## Finding the right strain along [1-100] under uniaxial stress for a chosen density in HfSnSeS3 (P3m1)

We want the strain along [1-100] under uniaxial stress at which HfSnSeS3 (P3m1) has a density of 5.53 g/cm³, to within 0.01 g/cm³, and we find it with rev-vdW-DF2 calculations in Quantum ESPRESSO 7.5. Results can be obtained for -1.2, 0, +1.2 and +2.4 % and nothing in between.

To begin with, a run at +1.2 % gives 5.57 g/cm³. With the current value too high, we can use a simple physical fact. Stretching a crystal usually lowers its density. Following this, the search moves to +2.4 % and obtains 5.53 g/cm³. With this result inside the tolerance, the search is complete after two runs.